### Selecting a crystal with a target Young's modulus from crystals that contain nitrogen

The aim is to identify, among 13 crystals that contain nitrogen, one with a Young's modulus of 104.40 GPa within 10.00 GPa, and to this end the candidates are calculated one at a time with rev-vdW-DF2 in CP2K. For each of the candidates, the formation energy is known from previous calculations, as summarised in the table that follows.

```
candidate  structure  formation energy (eV/atom)
YAl2InN4       P-42m                     -1.0529
Si3N4          I-43d                     -1.1344
InBSbN          P3m1                      0.1417
ScInN2          R-3m                     -0.9912
TiNbN2        P4/mmm                     -1.5823
ScInN2          P3m1                     -0.9000
Au3N       ReO3 type                      0.8862
TaNbN         P4/nmm                     -0.9070
ScNbN2Cl2      P-6m2                     -1.1464
ScNbBr2N2      P-6m2                     -0.9615
ZrNbCN        P4/mmm                     -1.1578
YAlN2           R-3m                     -1.4893
TiMoN2        P4/mmm                     -1.1442
```

Earlier results for crystals that contain nitrogen show that those with a higher formation energy mostly have a lower Young's modulus, and this trend guides the choice of candidates.

1. Starting with ZrNbCN, the calculation gives a Young's modulus of 439.81 GPa.
2. The result is too high, so a candidate with a higher formation energy is needed, and InBSbN, at 0.1417 eV/atom, gives 108.40 GPa.

This crystal thus meets the target of 104.40 GPa, which concludes the search.